To find the crystal among 10 crystals that contain nickel whose formation energy is -0.34 eV/atom, within 0.02 eV/atom, the candidates were calculated one by one with SIESTA at the vdW-DF-cx level. The mean atomic mass of every candidate is already known and is listed in the table below.

| candidate | structure | mean atomic mass (u) |
|---|---|---|
| FeNi | R-3m | 57 |
| Co2NiGe6 | P-3m1 | 68 |
| Ni2CuSn | Pmm2 | 75 |
| SrTiNi2P2 | R3m | 52 |
| Ni3PtSi8 | Pm-3m | 50 |
| NiPdGe2 | P2_1/m | 78 |
| Al3In3Ni2 | P2/m | 68 |
| NiGe | Pnma | 66 |
| Al4Ni3 | C2/m | 41 |
| ZnNi | R-3m | 62 |

Since earlier results for crystals that contain nickel show that a higher mean atomic mass generally comes with a higher formation energy, this was used as a guide in the search.

The first candidate is Co2NiGe6, whose formation energy comes out as -0.12 eV/atom. The value is above the target, so the search moves to a candidate with a lower mean atomic mass. This is FeNi, whose mean atomic mass is 57 u, and it gives 0.01 eV/atom. This does not fit the rule of thumb, since the result for FeNi is further from the target, which means that more than the mean atomic mass is involved, and the search continues. Because the last result is too high, Al4Ni3 was taken next, as its mean atomic mass of 41 u is lower, and the calculation gives -0.38 eV/atom. The result is too low, which points to a higher mean atomic mass. The next candidate is therefore Ni3PtSi8, with a mean atomic mass of 50 u, and it gives -0.35 eV/atom. As this falls within the allowed deviation from -0.34 eV/atom, this crystal is the one that was sought, and the search stopped here.